For AlIn3As3P (Pm), the pressure was varied to bring the lattice parameter a to 5.92 Å, within 0.01 Å. Each run was a PBE calculation in CP2K. Calculations could be done only for the settings 0, 1.5, 3, 4.5 and 6 GPa, and no values between or beyond these were available.

I started at 4.5 GPa, which gave 5.87 Å.

At this point the value was too low. From physics, pressure usually shortens the lattice parameters. Following this, 3 GPa was run next and gave 5.92 Å.

Since this lay within the tolerance, no further runs were needed, and two runs had been made in total.